Lattice parameter a of PbSe (rock salt) versus share of Se replaced by S: search for a target value

We search for the share of Se replaced by S that brings the lattice parameter a of PbSe (rock salt) to 6.02 Å, within 0.01 Å, using PBE calculations in CP2K 2026.2. Only the settings 0, 25, 50, 75 and 100 % are accessible to the calculations.

Starting at 50 %, the result is 6.13 Å.

This is too high, and one run does not show which way to go. A second run at 75 % gives 6.08 Å.

The change went the right way but fell short, so the next run is at 100 %, giving 6.02 Å.

With the target of 6.02 Å met within tolerance, no further run is needed. The search took three runs.